We have 8 films that contain lithium and want one whose surface energy is 1.692 J/m², plus or minus 0.050 J/m². One candidate at a time, we calculate it with r2SCAN+rVV10 in the unnamed code. We can start from what earlier calculations tell us, namely the mean nearest-neighbour distance of each candidate:

| candidate | crystal structure | film | mean nearest-neighbour distance (Å) |
|---|---|---|---|
| Na3LiAgBr2Cl3(100) | Imm2 | 7.9 Å | 2.616 |
| LiNiSO(11-20) | P3m1 | 4.5 Å | 1.967 |
| LiOsO3(11-20) | R-3c | 7.6 Å | 1.854 |
| Li3PS4(100) | I-42m | 11.1 Å | 2.157 |
| LiGaCo2O4(010) | C2/m | 4.2 Å | 1.833 |
| LiTaO3(11-20) | R3c | 5.2 Å | 1.859 |
| LiInSe2(010) | Pna2_1 | 4.3 Å | 2.484 |
| LiNbO3(11-20) | R3c | 10.3 Å | 1.873 |

Earlier results for films that contain lithium show that those with a larger mean nearest-neighbour distance mostly have a lower surface energy. That gives us a way to choose the next candidate. So we try LiTaO3(11-20) first, and the surface energy is 1.389 J/m². Too low. We go to a smaller mean nearest-neighbour distance and take LiGaCo2O4(010), whose mean nearest-neighbour distance is 1.833 Å. That gives 1.943 J/m². Since that's too high, we look for a larger mean nearest-neighbour distance. For LiOsO3(11-20) the mean nearest-neighbour distance is 1.854 Å, and the result is 1.679 J/m². That meets the target of 1.692 J/m² within the tolerance, so this crystal is the answer. The search took three runs.